Using VASP 6.6.1 with PBEsol, we determine the biaxial strain in the (001) plane at which the mean nearest-neighbour distance of SrTaP2Cl (Ima2) comes to 2.530 Å, allowing a tolerance of 0.001 Å. Runs are limited to 0, +1.2, +2.4 and +3.6 %, and no intermediate settings are available.

The first run, at 0 %, gives 2.500 Å.
Physically, stretching a crystal usually moves its atoms apart. As the value so far is too low, the next run was made with +2.4 %, which yields 2.519 Å.
A straight line through the last two runs reaches the target at about +3.8 %. The nearest available setting is +3.6 %, which gives 2.530 Å.
This agrees with the target of 2.530 Å within the tolerance, and the search ends after three runs.